The task is to find the biaxial strain in the (10-10) plane that brings the mean nearest-neighbour distance of NbMoN2 (P-3m1) to 2.1927 Å, within 0.0010 Å. Calculations with PBEsol in VASP 6.6.1 answer it. At present the workflow accepts just the settings -1, 0, +1 and +2 %.

At 0 %, the first calculation yields 2.1782 Å.

The result so far is too low. Since stretching a crystal usually moves its atoms apart, the search moves to +1 %, which gives 2.1857 Å.

A straight line through the last two runs reaches the target at about +1.9 %. The nearest available setting is +2 %, and it gives 2.1929 Å.

This falls within the tolerance, which completes the search in three runs.